The aim here is a film height of 4.702 Å for Ga4TeSeS2 (single layer), to within 0.008 Å, by adjusting the biaxial strain in its plane. Each trial is a calculation with r2SCAN in GPAW 26.7.0. It helps to keep in mind that the calculations cover just 0, +1, +2 and +4 %, and nothing beyond these settings.

A first calculation at 0 % yields 4.849 Å.

The first run already used a setting at one end of the available range, and its result came out too high. That leaves only settings on one side to try, so the next run uses +1 %. It gives 4.810 Å.

If the result changed in a straight line, the target would lie at about +3.8 %. The run at +4 %, the nearest available setting, gives 4.699 Å.

The value now falls within the accepted range around the target, so the search is complete after three runs.